NbAlO4 (Pbcn): adjusting biaxial strain in the (001) plane to reach a required volume per atom

We seek the biaxial strain in the (001) plane for which the calculated volume per atom of NbAlO4 (Pbcn) equals 10.27 Å³ within 0.03 Å³. All runs use PBEsol in the unnamed code. For this question, the available settings are -2.4, -1.2, 0, +1.2 and +2.4 % only.

At 0 %, the starting point, the result is 10.02 Å³.

So far the value is too low. It is known that stretching a crystal usually gives it more volume. The search therefore moves to +2.4 %, with the result 10.29 Å³.

This is within the tolerance, so the search ends.

By interpolation between the runs, the exact target of 10.27 Å³ would lie at about +2.22 %.